Calculations with r2SCAN+D3(BJ)-ATM in the unnamed plane-wave code, one candidate at a time, should find which of 13 crystals that contain sulfur has a density of 1.81 g/cm³ within 0.20 g/cm³.

Each candidate comes with a known mean atomic mass, as listed below:

| candidate | mean atomic mass (u) |
|---|---|
| H2C3S2 (P2_1/c) | 15 |
| SnS2 (CdI2 type) | 61 |
| TaS2 (P6_3/mmc) | 82 |
| AgGaS2 (I-42d) | 60 |
| Ga2Cu2SeS3 (C2) | 55 |
| H16C11S2 (P-1) | 7 |
| MgS (P6_3mc) | 28 |
| ZrPtSe2S2 (P2/m) | 85 |
| CaSO4 (Cmcm) | 23 |
| HfS2 (CdI2 type) | 81 |
| Hg8Te2Se3S3 (P3m1) | 137 |
| Ag3AsS4 (Pmn2_1) | 66 |
| Nb3SnS8 (Imm2) | 54 |

Among crystals that contain sulfur, a higher mean atomic mass mostly goes with a higher density, as earlier results show. The search uses this to choose its candidates.

The search starts with H16C11S2, whose density comes out as 1.36 g/cm³.

A higher mean atomic mass should raise the value, so we try H2C3S2 (15 u) and find 1.77 g/cm³.

So the search ends here, with the crystal it looks for.